### Tuning the minimum direct gap of BeO (P4_2/mnm) by thickness of a film with (001) faces

Search for the thickness of a film with (001) faces that brings the minimum direct gap of BeO (P4_2/mnm) to 7.01 eV, within 0.01 eV. The values are calculated with HSE06@PBE in GPAW. Structures: relaxed first with r2SCAN, a separate method. The calculations can be done at 5.4, 8.1, 10.8 and 13.4 Å and at no other setting.

The search begins at 10.8 Å, with a result of 7.11 eV. Too high. A single run cannot tell which way to go. The next run is at 8.1 Å: 7.07 eV. Not far enough yet. Continuing in the same direction, the run at 5.4 Å gives 7.01 eV. That meets the tolerance, and the search stops after three runs.

For reference, all runs are shown below in order of execution.

| thickness (Å) | minimum direct gap (eV) |
|---|---|
| 10.8 | 7.11 |
| 8.1 | 7.07 |
| 5.4 | 7.01 |